The question is which of 11 crystals that contain gallium has a Debye temperature of 213 K within 20 K. To answer it, we calculate the Debye temperature with MACE-MPA-0 in MACE, taking the candidates one by one.

Each candidate's mean nearest-neighbour distance is already available from earlier calculations, and the table below sets these values out.

```
candidate       structure  mean nearest-neighbour distance (Å)
Ga2AsP               R-3m                                2.584
Al2Ga3InN6             Cm                                1.942
Al3GaS6                R3                                2.394
AlGaInAsP2             Cm                                2.434
GaSbSe3                Cc                                2.482
GaIn5AsN5              Cm                                2.146
AlGa4N5              C2/m                                2.097
RbGaTe2          P6_3/mmc                                3.077
ScGa5N6                R3                                1.967
Al2Ga2In2SbAs5         C2                                2.544
Ga2InCuO4           P-6m2                                1.997
```

Earlier results for crystals that contain gallium show that those with a larger mean nearest-neighbour distance mostly have a lower Debye temperature, and this guides our choice among the candidates. For the first candidate, Al2Ga3InN6, the Debye temperature comes to 617 K. Since the result is too high, Ga2AsP comes next. Its mean nearest-neighbour distance of 2.584 Å is larger. The calculation gives 341 K. As the last result is too high, we pick RbGaTe2, whose mean nearest-neighbour distance of 3.077 Å is larger, and find 169 K. So the search comes to an end without finding the crystal. If the guiding rule holds, its mean nearest-neighbour distance ought to lie between 2.584 Å and 3.077 Å, and the results gathered so far agree with that, but no candidate we have not yet tried has a mean nearest-neighbour distance in this range. The closest value we obtained was 169 K, for RbGaTe2.